Searching among crystals that contain zinc for a chosen band gap

The question here is which of 12 crystals that contain zinc has a band gap of 2.49 eV, to within 0.10 eV. I calculated the band gap of the candidates one after another with GLLB-SC, using GPAW. Before these calculations, I had relaxed all structures with r2SCAN.

The candidates and their known mean atomic masses are shown in the table below.

| candidate | structure | mean atomic mass (u) |
|---|---|---|
| Mg3ZnSe2S2 | Cm | 45.04 |
| MgZn2TeSe2 | Cmc2_1 | 73.43 |
| MgZnCd2Te4 | Pm | 103.11 |
| Zn4SeS3 | Pmm2 | 54.58 |
| ZnCd2HgSe4 | Pm | 100.83 |
| Mg2Zn2Te3Se | Fmm2 | 80.14 |
| Zn3CdSeS3 | P3m1 | 60.46 |
| Zn2CdHg2PbS6 | P1 | 86.99 |
| Mg3ZnSe3S | Cm | 50.91 |
| MgZn3S4 | P3m1 | 43.59 |
| Mg2Zn2Cd4Te5Se3 | Pm | 94.00 |
| Zn3PbTe2Se2 | Pm | 102.06 |

Earlier results for crystals that contain zinc show that those with a higher mean atomic mass mostly have a smaller band gap. I used this trend to guide the choice of candidates. I began with MgZn2TeSe2 and found a band gap of 2.01 eV. That is too low. Moving to a lower mean atomic mass, I calculated Zn3CdSeS3, whose mean atomic mass is 60.46 u, and found 2.51 eV. This crystal is therefore the one I was looking for.